To find where the lattice parameter a of ZnO (wurtzite) comes to 3.189 Å, within 0.003 Å, we vary the pressure and calculate each setting with PBEsol in Quantum ESPRESSO 7.5. Only the settings 0, 2, 4, 6 and 8 GPa are available for calculation.

Starting at 0 GPa, we get 3.231 Å. The value so far is too high. Since pressure usually shortens the lattice parameters, the next run moves to 2 GPa, which gives 3.217 Å. Drawing a straight line through the two latest points puts the target near 6.0 GPa. At 6 GPa, the nearest setting we can use, the value is 3.191 Å. That meets the target of 3.189 Å within the tolerance, so no further runs are needed.